This search goes through 12 crystals of three elements looking for an estimated Vickers hardness of 9.7 GPa, within 0.8 GPa. We run PBEsol in VASP on one candidate at a time. Here is the mean nearest-neighbour distance of every candidate, as found in earlier calculations.

| candidate | mean nearest-neighbour distance (Å) |
|---|---|
| Al3Sb2P (Imm2) | 2.475 |
| Al3InAs4 (P-43m) | 2.486 |
| Si5Ge2C (P-42m) | 2.135 |
| BAsC2 (Pmm2) | 1.750 |
| SiSn2N4 (spinel) | 1.925 |
| In2SbAs (P3m1) | 2.688 |
| Ga5As4P (R3m) | 2.419 |
| Ga3P2N (P3m1) | 2.153 |
| B8P7N (P3m1) | 1.834 |
| AlGa2P3 (P3m1) | 2.358 |
| Al4PN3 (Cm) | 1.961 |
| GaInN2 (Pmc2_1) | 1.998 |

For crystals of three elements, past results suggest that a lower estimated Vickers hardness usually comes with a larger mean nearest-neighbour distance. We pick candidates with that in mind.

1. We began with GaInN2, whose estimated Vickers hardness comes out at 11.3 GPa.
2. The value is too high, so we went for Si5Ge2C, which has a larger mean nearest-neighbour distance of 2.135 Å. It gives 10.0 GPa.

That matches the target of 9.7 GPa, so this crystal is our answer and the search is done.